The target is a band gap of 6.5 eV for LiF (rock salt), with a tolerance of 0.1 eV, and the setting to be varied is the share of Li replaced by Na. The calculations are done with PBEsol in SIESTA. Only the settings 0, 25, 75 and 100 % are available for the runs.

As a starting point, a run at 25 % yields 7.6 eV. The value lies above the target. Since one run alone does not indicate the direction to take, a second calculation is done at 100 %, which gives 6.1 eV.

The last two runs define a straight line that crosses the target at about 80 %. Of the available settings, 75 % is closest, and it yields 6.5 eV. With this result the target of 6.5 eV is met within the tolerance, and the search ends.

The following table gathers the runs described above and gives them in the order in which they were done.

| share replaced (%) | band gap (eV) |
|---|---|
| 25 | 7.6 |
| 100 | 6.1 |
| 75 | 6.5 |